We have 9 crystals of three elements. We want one with a maximum zone-centre phonon frequency without LO shift of 447.9 cm⁻¹, give or take 20.0 cm⁻¹. Each candidate is calculated in turn with r2SCAN in the unnamed plane-wave code.

The mean atomic mass is available for all candidates:

| candidate | mean atomic mass (u) |
|---|---|
| LaNbSe4 (I4_1/a) | 91 |
| Pb3SeS2 (P-3m1) | 127 |
| Zn4Te3Se (Pm) | 90 |
| Li2CuO2 (Immm) | 22 |
| Si6GeSn (P-42m) | 45 |
| GaAlN2 (P-6m2) | 31 |
| LiNiCu2 (P4/mmm) | 48 |
| Ag2AuSn (P3m1) | 133 |
| Si5GeN8 (Pm) | 23 |

The trend holds within crystals of three elements. Earlier results link a higher mean atomic mass to a lower maximum zone-centre phonon frequency without LO shift in most cases. So the mean atomic mass guides the choice. First candidate: Zn4Te3Se, with a maximum zone-centre phonon frequency without LO shift of 201.7 cm⁻¹. We are below the target. We pick a crystal with a lower mean atomic mass. That is LiNiCu2, with 48 u, and it gives 455.2 cm⁻¹. The target was 447.9 cm⁻¹. This crystal meets it, so the search stops here.